Which pressure gives Zn2CdHgS4 (P3m1) a minimum direct gap of 0.777 eV? A result within 0.009 eV counts as a hit. Runs are made with PBE in GPAW 26.7.0. Settings in between cannot be run. The allowed settings are 0, 2, 4, 6 and 8 GPa.

The first setting tried is 0 GPa. It yields 0.712 eV.

The first run used the setting at one end of the range, and its result was too low. Only settings on one side of it are left. The next run uses 2 GPa. It gives 0.771 eV. This result matches 0.777 eV within the tolerance. So the search is complete.